I am searching for the biaxial strain in the (001) plane that brings the density of RbHgF3 (cubic perovskite) to 5.78 g/cm³, within 0.01 g/cm³. Each run is a CHGNet 0.3.0 calculation in the chgnet package. Runs are possible at 0, +1, +2 and +3 % and at no other setting.

The first run, at +3 %, gives 5.56 g/cm³. So far the result is too low. I know that stretching a crystal usually lowers its density, so the next setting to try was +1 %. It gave 5.72 g/cm³. Drawing a straight line through the last two points puts the target near +0.2 %. At 0 %, the nearest available, the result is 5.78 g/cm³. That matches 5.78 g/cm³ within tolerance. Done.